We want the biaxial strain in the (001) plane at which HfSnO4 (Cmmm) has a band gap of 2.46 eV, within 0.01 eV. The calculations for this are done with PBE in FLEUR MaX-R8.1. A different method, PBEsol, was used earlier to relax the crystal structures. We can only run the calculations at the following settings: -1, -0.5, 0, +0.5 and +1 %. Values in between are not available.

Our first run is at 0 %. It gives 2.42 eV. This value is below the target. With only one run, we cannot yet tell which direction helps, so we try −0.5 % next and get 2.46 eV. This falls within the tolerance, so the search is finished.